## Pressure needed for a given density in NaZn2 (P6/mmm)

At what pressure is the density of NaZn2 (P6/mmm) equal to 5.18 g/cm³, within 0.07 g/cm³? PBEsol calculations in GPAW give the answer. The search is limited to 0, 4, 8 and 16 GPa, as runs at other settings are not possible.

First run: 0 GPa, result 4.74 g/cm³. So far the result is too low. Because pressure raises the density, the search moves to 8 GPa, which gives 5.53 g/cm³. A straight line through the last two runs reaches the target at about 4.5 GPa. The nearest available setting is 4 GPa, which gives 5.19 g/cm³. Close enough to the target. Search finished after three runs.